Searching crystals of space group R3m for a crystal with a wanted band gap

Using VASP with HSE06, we calculate the band gap of 10 crystals of space group R3m, one at a time, until one reaches 0.396 eV within 0.090 eV. We used structures previously relaxed at the PBEsol level.

The table below gives the known mean atomic mass of every candidate.

| candidate | mean atomic mass (u) |
|---|---|
| ZnBe3Se2S2 | 39.3 |
| Mg2Zn2TeSe3 | 68.0 |
| ZnPbSeS | 95.9 |
| B5As2P3 | 29.7 |
| GaInAsP | 72.6 |
| BiSbSe3 | 113.5 |
| CdSiN2 | 42.1 |
| Al2Ga3SbAs4 | 68.5 |
| Al8Sb3AsP4 | 48.7 |
| MgSiN2 | 20.1 |

Since earlier results for crystals of space group R3m mostly pair a higher mean atomic mass with a smaller band gap, we choose candidates accordingly. Our first calculation, for Mg2Zn2TeSe3, yields 1.540 eV. To bring the value down, the search moves to a higher mean atomic mass and takes BiSbSe3 (113.5 u), which gives 0.262 eV. Since the value falls short, we try ZnPbSeS, whose mean atomic mass is lower at 95.9 u. It gives 0.451 eV. This is the crystal we were after, which completes the search.